At which pressure the density of In4BrCl3 (P4/mmm) reaches 5.63 g/cm³, within 0.03 g/cm³, is determined below by a series of PBEsol calculations in VASP 6.6.1. The available runs are restricted to the settings 0, 1.5, 3 and 4.5 GPa.

The initial run is made at 0 GPa and gives 5.01 g/cm³. It is known that pressure raises the density. With the present value too low, the appropriate next setting is 3 GPa, and it gives 5.44 g/cm³. From the last two runs, a linear estimate puts the target at approximately 4.3 GPa. The next run is therefore at 4.5 GPa, the nearest setting available, and gives 5.62 g/cm³. This meets the target within the tolerance, and the search is concluded.